Using PET-MAD-S 1.6 in UPET, candidates from 11 crystals that contain niobium are calculated in turn to find a transverse speed of sound of 3.3 km/s, within 0.1 km/s. Mean nearest-neighbour distance of each candidate, from earlier calculations:

```
candidate,mean nearest-neighbour distance (Å)
NbAlPtRu (P4mm),2.6232
NbRuGe (P-6m2),2.6080
Ti3NbSi2Ge2 (Pm),2.5688
Nb2F (Fmmm),2.0744
ZrNbMo2 (P2/m),2.8155
TaNbC2 (P4/mmm),2.2376
TaNbRuC (P-6m2),2.3272
NbMoSi3C5 (Cm),1.9249
NbMo2 (I4/mmm),2.7464
NbAlC (R3m),2.0958
HfNbMo2 (P2/m),2.7860
```

Among crystals that contain niobium, a larger mean nearest-neighbour distance has mostly gone with a lower transverse speed of sound in earlier results, so that guides which candidate to try.

1. NbAlPtRu is calculated first and gives 2.4 km/s.
2. To raise the result, the next crystal has a smaller mean nearest-neighbour distance: NbAlC, at 2.0958 Å. Its calculation gives 3.9 km/s.
3. The last two results give a linear estimate of about 2.3068 Å for the mean nearest-neighbour distance. Among the remaining crystals TaNbRuC is closest, at 2.3272 Å. It gives 2.6 km/s.
4. Following a straight line through the last two results, a mean nearest-neighbour distance of about 2.2026 Å should fit. TaNbC2, with 2.2376 Å, is the nearest remaining and gives 3.5 km/s.

Ending the search here. From the results so far and the guiding rule, the wanted crystal should have its mean nearest-neighbour distance between 2.2376 Å and 2.3272 Å. No candidate left untried falls between these values. Closest so far: TaNbC2 at 3.5 km/s.